The mean nearest-neighbour distance of NiPtSi (half-Heusler) as a function of pressure

To establish the pressure that gives NiPtSi (half-Heusler) a mean nearest-neighbour distance of 2.379 Å, within 0.002 Å, a series of LDA calculations is run in SIESTA 5.4.2. Calculations are available only at 0, 2.5, 5 and 10 GPa.

A first calculation at 0 GPa yields 2.389 Å.

The value obtained so far is too high. Since pressure usually brings the atoms closer together, the next setting is 5 GPa, which gives 2.371 Å.

A straight line through the two most recent results suggests the target near 2.8 GPa. The closest available setting is at 2.5 GPa, and there the value is 2.380 Å.

This satisfies the tolerance. The search therefore ends, having required three runs in total.